Among 8 films with (100) faces that contain selenium, we look for one with a surface energy of 0.27 J/m², within 0.01 J/m², calculating each candidate separately with LDA in GPAW 26.7.0. For each candidate, the mean nearest-neighbour distance is already available from earlier calculations.

| candidate | crystal structure | film | mean nearest-neighbour distance (Å) |
|---|---|---|---|
| GaCu2BSe4(100) | I-4 | 13.3 Å | 2.151 |
| PdSe2(100) | Pa-3 | 9.3 Å | 2.439 |
| Zn3SeS2(100) | Imm2 | 7.6 Å | 2.261 |
| CuBiSeO(100) | P4/nmm | 7.7 Å | 2.248 |
| Sc2GeTe2Se2(100) | Imm2 | 5.6 Å | 2.585 |
| GaTlSe2(100) | I4/mcm | 7.8 Å | 2.602 |
| Bi2Se3(100) | Pnma | 17.5 Å | 2.765 |
| Li2Bi2Se3S(100) | Imm2 | 11.2 Å | 2.630 |

Earlier results for films with (100) faces that contain selenium show that those with a larger mean nearest-neighbour distance mostly have a lower surface energy. This guides the choice of candidates.

First in line is PdSe2(100), with a calculated value of 0.45 J/m². This is too high, so a crystal with a larger mean nearest-neighbour distance is tried next: Sc2GeTe2Se2(100), whose mean nearest-neighbour distance is 2.585 Å. It gives 0.30 J/m². A linear estimate based on the last two results points to a mean nearest-neighbour distance of about 2.614 Å, and GaTlSe2(100), the nearest remaining candidate at 2.602 Å, yields 0.28 J/m². This crystal meets the target within the tolerance, which ends the search after three runs.